The in-plane stress of GaIn5As5P (P3m1) depends on the biaxial strain in the (0001) plane. Using PET-OMat-S+D3(BJ) in UPET, we search for the setting that brings it to 0.8 GPa, within 0.2 GPa. Calculations can be carried out only at the following settings: -1.5, -0.75, +0.75 and +1.5 %.

We begin at -1.5 % and obtain -1.8 GPa. The value obtained so far is too low. Since more stretching needs more tensile stress, the next run uses -0.75 %, which gives -0.9 GPa. A straight line through the last two runs reaches the target at about +0.67 %. The nearest available setting is +0.75 %, which gives 0.9 GPa. The target of 0.8 GPa is reached at +0.75 %, with 0.9 GPa, after three runs in total.